This search looks for the thickness of a film with (100) faces that gives NiCu5 (C2/m) a mean nearest-neighbour distance of 2.4698 Å, within 0.0030 Å. All runs use MEAM in LAMMPS. Only a fixed set of settings is available for runs, namely 3.8, 7.5, 11.3 and 15 Å.

Starting at 15 Å, we get 2.4985 Å. The first run already used the setting at one end of the range, and the result came out too high. That leaves only the settings on one side, so the next run uses 11.3 Å, which gives 2.4884 Å.

That moved in the right direction, just not far enough. The next run is at 3.8 Å, with a result of 2.4318 Å. Since the target falls between 3.8 Å and 11.3 Å, the next run is at 7.5 Å, in between. The result is 2.4691 Å. This falls inside the tolerance, so the search is finished.

All runs mentioned so far are listed below in the order they were carried out.

\begin{tabular}{lr}
\hline
thickness (Å) & mean nearest-neighbour distance (Å) \\
\hline
15 & 2.4985 \\
11.3 & 2.4884 \\
3.8 & 2.4318 \\
7.5 & 2.4691 \\
\hline
\end{tabular}